Target: a shear modulus of 16.6 GPa, within 0.4 GPa, among 10 crystals that contain mercury. Each candidate is calculated in turn using SevenNet-l3i5 in SevenNet.

Below is the mean nearest-neighbour distance of each candidate, taken from earlier calculations.

| candidate | structure | mean nearest-neighbour distance (Å) |
|---|---|---|
| Zn7HgSe4S4 | Pm | 2.410 |
| Zn2Hg2SeS3 | P3m1 | 2.458 |
| ZnHgO2 | P3m1 | 2.063 |
| ZnHgSe2 | P3m1 | 2.557 |
| MgCd2Hg3O6 | Cm | 2.159 |
| Hg3SeS2 | P3m1 | 2.620 |
| ZnHgTeSe | Pmm2 | 2.618 |
| Zn7HgS8 | Pm | 2.372 |
| ZnHgS2 | P3m1 | 2.425 |
| Hg5TeSe2S2 | Imm2 | 2.657 |

Among crystals that contain mercury, a larger mean nearest-neighbour distance has mostly gone with a lower shear modulus in earlier results. The choice follows this.

Candidate one is ZnHgTeSe: 15.0 GPa. The last result is too low, so a crystal with a smaller mean nearest-neighbour distance comes next: ZnHgSe2, at 2.557 Å. It gives 15.8 GPa. The straight line through the two latest results meets the target at a mean nearest-neighbour distance near 2.496 Å. The next candidate, Zn2Hg2SeS3 (2.458 Å), returns 16.6 GPa. This crystal is the one sought, and the search ends.